To identify a crystal with a mean nearest-neighbour distance of 2.006 Å (tolerance 0.030 Å) among 11 crystals that contain tantalum, CHGNet 0.3.0 calculations were run in the chgnet package for one candidate at a time. The table below lists the mean atomic mass, known in advance for each candidate.

\begin{tabular}{lr}
\hline
candidate & mean atomic mass (u) \\
\hline
TaNb3AsP3 (Cm) & 78.44 \\
TaWSi4 (C2/m) & 79.52 \\
TaCo3 (Cu3Au type) & 89.44 \\
CaTaNb2O6 (Amm2) & 50.28 \\
TaNbV2O10 (Pm) & 38.27 \\
TaIr2RuO8 (Cmm2) & 66.20 \\
HfTaCN (R3m) & 96.36 \\
TaV3O10 (P1) & 35.27 \\
Ta3NbO10 (Amm2) & 56.84 \\
Ta4MoC5 (R-3m) & 87.98 \\
Ta2N (P-31m) & 125.30 \\
\hline
\end{tabular}

Among crystals that contain tantalum, earlier results showed that the mean nearest-neighbour distance was mostly larger where the mean atomic mass was higher, and candidates were chosen accordingly.

Starting with Ta4MoC5, we obtained 2.211 Å. The value was above the target. A crystal with a lower mean atomic mass, TaIr2RuO8 at 66.20 u, was calculated next and yielded 1.997 Å. This crystal was therefore the one sought, and the search ended.